The aim is the biaxial strain in the (100) plane at which W3Mo2N5 (Cm) has a strain normal to the plane of -0.465 %, within 0.100 %. Runs with PET-OMat-S in UPET 0.3.1 are used to find it. The available settings are limited to -1, -0.5, +0.5 and +1 %.

At -0.5 %, the first result is 0.568 %. So far the value was too high. The next setting, +0.5 %, lies on the side indicated by the fact that a crystal that is stretched in a plane usually gets thinner across it. Its result was -0.462 %. This lies within the tolerance of the target, so the search ends.